## Finding a crystal with a given density among crystals that contain mercury

We search 10 crystals that contain mercury for one with a density of 5.8 g/cm³. A deviation of up to 0.1 g/cm³ is accepted. Each candidate is calculated in turn with PET-OMat-S in UPET 0.3.1. For every candidate, the mean atomic mass is known beforehand. The following table gives it.

| candidate | structure | mean atomic mass (u) |
|---|---|---|
| ZnHgSe2 | R3m | 106 |
| Mg5HgTe5S | Cm | 83 |
| HgPb2Te2Se | P-3m1 | 158 |
| Cd3HgTe4 | Cm | 131 |
| AgHgSCl | Pmma | 94 |
| TmHg | CsCl type | 185 |
| Rb2HgPdI6 | I4/mmm | 124 |
| ZnCd2HgSe2S2 | Pm | 89 |
| ZnCd4HgTe6 | Pm | 123 |
| HgSnSe | Cmme | 133 |

Within crystals that contain mercury, crystals with a higher mean atomic mass mostly show a higher density. This comes from earlier results. It guides which candidate we try.

First, HgSnSe is calculated. Its density is 7.5 g/cm³. This is above the target. A lower mean atomic mass should help. ZnHgSe2 has a mean atomic mass of 106 u, and its result is 6.5 g/cm³. A linear estimate suggests a mean atomic mass of about 87 u. No remaining candidate is closer to this than ZnCd2HgSe2S2, at 89 u. The calculation gives 5.6 g/cm³. Drawing a straight line through the two latest results gives a mean atomic mass of about 93 u. The nearest candidate left is AgHgSCl, with a mean atomic mass of 94 u. Its result is 5.7 g/cm³. This is within the tolerance of the target. This crystal is the one we were looking for.